The aim is to find, among 12 sheets that contain antimony, a crystal whose in-plane Young's modulus is 76.47 N/m to within 2.00 N/m. Each candidate is calculated in turn with PBEsol using the unnamed plane-wave code. The table below lists the mean nearest-neighbour distance for each candidate, taken from earlier calculations.

```
candidate,mean nearest-neighbour distance (Å)
GeSb2S4,2.631
InSbTe3,2.938
ScSbTe3,2.910
GeSb2Te4,2.947
BiSbTe3,3.035
ScBiSb2Te6,2.940
RhSbS4,2.407
Sb2Te3,3.010
GeSb2Se4,2.754
Sc2Sb2Te2SeS3,2.664
InBiSb2Te6,2.980
Bi2Sb2Te3Se3,2.897
```

Among sheets that contain antimony, earlier results indicate that a larger mean nearest-neighbour distance usually goes with a lower in-plane Young's modulus. That trend is used to guide the search. Starting with InBiSb2Te6, the calculation gives 49.47 N/m. The result is too low, so a crystal whose mean nearest-neighbour distance is smaller comes next. That is Sc2Sb2Te2SeS3 (2.664 Å), which gives 66.38 N/m. The last two results, joined by a straight line, suggest a mean nearest-neighbour distance of about 2.475 Å. That makes RhSbS4 the next choice, with 2.407 Å, and it returns 75.12 N/m. Since this meets the target value 76.47 N/m, the search is finished.